**Which of the crystals of space group P6/mmm that contain silicon has the wanted elastic constant C33**

Problem: which of the 12 crystals of space group P6/mmm that contain silicon has an elastic constant C33 of 129 GPa, to within 10 GPa? The elastic constant C33 is calculated with PET-OMat-S in UPET, one candidate at a time.

The following table lists the mean nearest-neighbour distance for each candidate, taken from earlier calculations.

```
candidate  mean nearest-neighbour distance (Å)
LiRu3Si2                                  2.55
LaNi2Si3                                  2.54
ZrCo6Si6                                  2.37
Co6MoSi6                                  2.36
ThRu3Si2                                  2.57
NaRu3Si2                                  2.56
TaFe6Si6                                  2.40
HfFe6Si6                                  2.41
TiCo6Si6                                  2.36
MgCo6Si6                                  2.36
LaPd2Si3                                  2.69
YMg3Si2                                   2.81
```

Earlier results for crystals of space group P6/mmm that contain silicon show that those with a larger mean nearest-neighbour distance mostly have a lower elastic constant C33. This guides the choice. Starting with TaFe6Si6, the calculated elastic constant C33 is 346 GPa. Above target, so the next candidate has a larger mean nearest-neighbour distance. This is LaPd2Si3, at 2.69 Å, giving 212 GPa. Too high, so YMg3Si2 is tried next, with its larger mean nearest-neighbour distance of 2.81 Å. Result: 128 GPa. This crystal therefore meets the requirement, which ends the search.